## ScAlO3 (Pnma): finding the strain along [001] under uniaxial stress that gives the wanted density

The question here is which strain along [001] under uniaxial stress brings the density of ScAlO3 (Pnma) to 4.23 g/cm³, within 0.01 g/cm³. I ran MACE-MPA-0 in MACE to find it. The available runs cover -3, -1.5, 0, +1.5 and +3 % and nothing in between.

I start at -1.5 % and get 4.20 g/cm³. With the value too low, I used what is known from physics: stretching a crystal usually lowers its density. That pointed me to -3 %, and the run gave 4.23 g/cm³. So the answer is -3 %, where the value is 4.23 g/cm³, close enough to 4.23 g/cm³. I needed two runs.